Problem: among 9 crystals of three elements, find one with a band gap within 0.070 eV of 1.868 eV. Method: WC, in ABINIT, calculating one candidate after another. The atomic positions and cell shapes come from an earlier relaxation with r2SCAN. For each candidate, the mean atomic mass is known in advance. It is listed here.

```
candidate         structure  mean atomic mass (u)
TiTaNb2             Heusler                 103.7
K2PtCl6               Fm-3m                  54.0
CaTiO3     cubic perovskite                  27.2
TaPbS2             P6_3/mmc                 113.1
BaTiO3     cubic perovskite                  46.6
AlGaS3                  R3c                  38.6
Na2Hf3Cl8               R3m                  66.5
LiMgAs         half-Heusler                  35.4
KPbBr3     cubic perovskite                  97.2
```

Among crystals of three elements, a higher mean atomic mass mostly goes with a smaller band gap, according to earlier results. This helps us choose the next candidate.

1. Starting with TiTaNb2, we find a band gap of 0.000 eV.
2. Since the value is too low, we look for a lower mean atomic mass. CaTiO3, at 27.2 u, gives 1.897 eV.

We have found the crystal we were looking for, which ends the search.